### Which of the crystals of space group R3m has the wanted band gap?

Our aim was to find a candidate among 11 crystals of space group R3m with a band gap within 0.100 eV of 0.697 eV. The calculations were done one crystal at a time in VASP 6.6.1 with LAK. All crystal structures come from an earlier relaxation with PBEsol.

For every candidate the mean atomic mass is already known, and we list it here.

| candidate | mean atomic mass (u) |
|---|---|
| Al4Sb3As | 68.52 |
| InAlN2 | 42.45 |
| TiCdAs2 | 77.53 |
| ScBiO3 | 60.39 |
| Ga4Sb3As | 89.89 |
| GaIn4As2P3 | 77.18 |
| In4Sb3As | 112.44 |
| GaIn3P4 | 67.26 |
| Mg2Zn3SeS4 | 45.20 |
| CdHg4S5 | 107.51 |
| BaTiO3 | 46.64 |

Among crystals of space group R3m, earlier results show that a smaller band gap is mostly found where the mean atomic mass is higher. This guided our choice. The first candidate is TiCdAs2, and its band gap comes out as 0.366 eV. That falls short of the target. Moving to a lower mean atomic mass, we tried Al4Sb3As at 68.52 u, which gives 1.032 eV. A linear estimate based on the last two results gives a mean atomic mass of about 73.05 u. Of the remaining crystals, GaIn4As2P3 is closest at 77.18 u, and its result is 0.650 eV. Since this is within the tolerance of the target, we can stop here.